Crystals of three elements screened by Young's modulus

Task: among 13 crystals of three elements, find one whose Young's modulus is 340 GPa, within 10 GPa. The Young's modulus comes from PET-OMAD-S calculations in UPET, done one at a time.

Previous calculations provide the mean nearest-neighbour distance for all candidates:

| candidate | mean nearest-neighbour distance (Å) |
|---|---|
| ZrTi3C4 (Pm-3m) | 2.205 |
| Ca2ZnH6 (I4/mmm) | 1.964 |
| Nb3C2N (P6_322) | 2.210 |
| HgZnTe2 (P3m1) | 2.684 |
| HfNb2N3 (P4/mmm) | 2.168 |
| BaCaSb4 (Pm) | 3.075 |
| Ca2AgGe (Amm2) | 2.905 |
| Ti6Ga2B (P-62m) | 2.508 |
| Cd4Se3S (P-4m2) | 2.596 |
| Cd7SeS6 (R3m) | 2.529 |
| Rb4ClF3 (Pm-3m) | 2.979 |
| YSc2N3 (Immm) | 2.254 |
| Ge4Se3S (Pmmm) | 2.732 |

In crystals of three elements, as earlier results show, the Young's modulus mostly falls as the mean nearest-neighbour distance rises: a larger mean nearest-neighbour distance goes with a lower Young's modulus. This guides the search.

Ti6Ga2B is calculated first. The result is 178 GPa.

The result is below the target. A crystal with a smaller mean nearest-neighbour distance is next, HfNb2N3 at 2.168 Å, and it gives 377 GPa.

By a linear estimate from the last two results, the target lies near a mean nearest-neighbour distance of 2.231 Å. The closest candidate left is Nb3C2N (2.210 Å). It gives 388 GPa.

Contrary to the rule of thumb, Nb3C2N takes the value away from the target. So the mean nearest-neighbour distance does not settle everything. The search proceeds. Since the value is too high, YSc2N3 is chosen next for its larger mean nearest-neighbour distance, 2.254 Å. It gives 338 GPa.

That settles it: this is the crystal that was looked for.